For MgZnO2 (R3m), the volume per atom depends on the biaxial strain in the (0001) plane. We look for the setting that gives 12.194 Å³, within 0.030 Å³, using rigid-ion Morse in LAMMPS 22 Jul 2025. Not every setting can be computed. The runs are limited to -2.4, -1.2, 0, +1.2 and +2.4 %.

At 0 %, the starting point, the value comes out as 11.880 Å³. Here the result is too low. Since stretching a crystal usually gives it more volume, we can tell where to look rather than guess. The next run uses +2.4 %, and it yields 12.204 Å³. This meets the target of 12.194 Å³ within the tolerance. The search took two runs. An interpolation between the runs puts the exact value of 12.194 Å³ at about +2.33 %.